The aim is to find, among 11 crystals that contain yttrium, a crystal whose effective electron mass is 0.59 mₑ to within 0.03 mₑ. Candidates are calculated one after another using GLLB-SC in GPAW 26.7.0. Prior to these calculations, all structures were relaxed using PBEsol.

The band gap of each candidate is known from earlier calculations and is listed below.

```
candidate,band gap (eV)
Cs2NaYCl6 (Fm-3m),8.8
YScGaInN4 (P2/m),0.8
YTlS2 (R-3m),2.7
Y3Sc2GaN6 (P3m1),1.6
YScGa2O6 (P2_1/c),4.6
Y3GaO6 (Cmc2_1),6.6
YAl3N4 (C2/m),3.6
Cs2NaYBr6 (Fm-3m),7.3
KYS2 (R-3m),4.4
YSc2In2N5 (Immm),2.8
RbYS2 (R-3m),4.4
```

Previous calculations on crystals that contain yttrium show that a larger effective electron mass is mostly found together with a larger band gap. The next candidate is chosen with this in mind.

The search starts with YScGaInN4, and the result is 0.12 mₑ. The last value being too low, KYS2 follows, with a larger band gap of 4.4 eV. It returns 0.60 mₑ. With this result inside the tolerance, the crystal is identified and the search stops.